The task is to find, among 12 crystals that contain indium, one with a band gap within 0.1 eV of 1.9 eV. Each candidate requires a separate rSCAN calculation in GPAW. Before the calculations reported here, each structure was relaxed using PBEsol. The following table gives the known mean atomic mass of all candidates.

```
candidate  structure  mean atomic mass (u)
AlGaInP3        P3m1                  50.7
Ga3InO6           R3                  42.0
InBi          P4/nmm                 161.9
Sc2GaInO6         R3                  37.0
In4TeSeS2         Pm                  91.2
In2AsP         P-4m2                  83.9
Al3InP4        P-4m2                  40.0
GaInSe2       Pmn2_1                  85.6
InCuTe2        I-42d                 108.4
In8AsP7           Cm                  75.6
GaInAsN         Pmm2                  68.4
Ga2InAs3        C222                  79.8
```

Among crystals that contain indium, a higher mean atomic mass has in earlier results mostly gone with a smaller band gap. The choice of candidates follows this rule. The first candidate is GaInSe2, with a band gap of 1.0 eV. The result falls short of the target. The next candidate has a lower mean atomic mass: AlGaInP3 (50.7 u), giving 1.5 eV. The value is below the target, which calls for a lower mean atomic mass. Al3InP4, at 40.0 u, gives 1.9 eV. The tolerance is met, and this crystal is the one looked for. The search took three runs.